### Target change in volume per atom: a search through point defects in crystals that contain arsenic

Aim of this series: pick out, from 12 point defects in crystals that contain arsenic, a crystal with a change in volume per atom of -1.4 % within 0.1 %, calculating one candidate at a time with SevenNet-0 in SevenNet. Values of distance to the site's neighbours from earlier calculations, one per candidate:

```
candidate   crystal structure                      defect  mean distance to neighbours (Å)
Rb3As                P6_3/mmc  Ge-doped, cell of 24 atoms                            3.882
SrAs2O6                 P-31m  Ge-doped, cell of 27 atoms                            1.919
Ga3InAs4                P-43m  Sn-doped, cell of 32 atoms                            2.681
GaIn2SbAs2               P3m1  Si-doped, cell of 24 atoms                            2.601
BaSrPd4As4               C2/m  Si-doped, cell of 30 atoms                            2.453
In4AsP3                   R3m  Si-doped, cell of 32 atoms                            2.590
Al4GaInAs6               C222   S-doped, cell of 24 atoms                            2.419
GaIn5As5P                P3m1   S-doped, cell of 36 atoms                            2.650
RuAsP                  Pmn2_1  Co-doped, cell of 24 atoms                            2.286
Ba3AsN                  Pm-3m                    12.5% Te                            3.975
In3SbAsN                 P3m1  Si-doped, cell of 24 atoms                            2.564
Al2InAsP2                P3m1                      25% Se                            2.633
```

The next candidate was chosen using earlier results for point defects in crystals that contain arsenic, in which a larger distance to the site's neighbours mostly came with a larger change in volume per atom. Started with Si-doped GaIn2SbAs2, which gave -0.4 %. Above target, so the search went to Co-doped RuAsP, whose distance to the site's neighbours of 2.286 Å is smaller. Result: -1.7 %. Linear estimate from the last two results: target at a distance to the site's neighbours of about 2.359 Å. Closest remaining candidate was S-doped Al4GaInAs6 (2.419 Å). Result: -1.4 %. The value fell within the tolerance, so the search ended with this crystal.